Which pressure gives Ni7IrSi8 (Cm) a density of 7.21 g/cm³? The tolerance is 0.01 g/cm³. Runs with PBEsol in VASP 6.6.1 settle this. Only the settings 0, 2, 4 and 6 GPa are available for runs.

At 0 GPa the result is 7.06 g/cm³.

It is known that pressure raises the density. The value reached so far is too low. The next run therefore uses 4 GPa. Its result is 7.21 g/cm³. This value counts as a match for the target of 7.21 g/cm³. The search ends here.